Search among crystals that contain iron for a prescribed longitudinal speed of sound

Among 11 crystals that contain iron, one with a longitudinal speed of sound of 4.50 km/s, within 0.08 km/s, is sought. The longitudinal speed of sound is calculated for one candidate at a time at the MACE-MPA-0 level with MACE 0.3.16.

The volume per atom of each candidate, as known from earlier calculations, is listed in the following table.

| candidate | volume per atom (Å³) |
|---|---|
| Fe5Cu3 (I4/mmm) | 11.95 |
| Ga2FeTe4 (P-42m) | 31.24 |
| V3FeSi4 (R3) | 12.61 |
| CrFeNiPt (Pmm2) | 12.86 |
| FeCo7 (Cmm2) | 11.03 |
| NaFeSn2O6 (C2/c) | 14.37 |
| AlFe6SnC2 (Fm-3m) | 11.10 |
| FeCo3Ni3Pt (P4mm) | 11.79 |
| Fe2Co3Pt2 (I4/mmm) | 12.83 |
| MnFePt6 (P4/mmm) | 15.11 |
| Ti2MnAl2FePt2 (P-4m2) | 13.83 |

In previous results for crystals that contain iron, the volume per atom and the longitudinal speed of sound tend to move in opposite directions, so a larger volume per atom is taken to indicate a lower longitudinal speed of sound when candidates are selected.

A value of 5.35 km/s is obtained for Fe5Cu3, the first candidate.

The result lies above the target, and the next candidate is therefore MnFePt6, whose volume per atom is larger at 15.11 Å³. A value of 4.52 km/s is obtained.

With this value, the target of 4.50 km/s is reached, and this crystal was taken as the answer after two runs.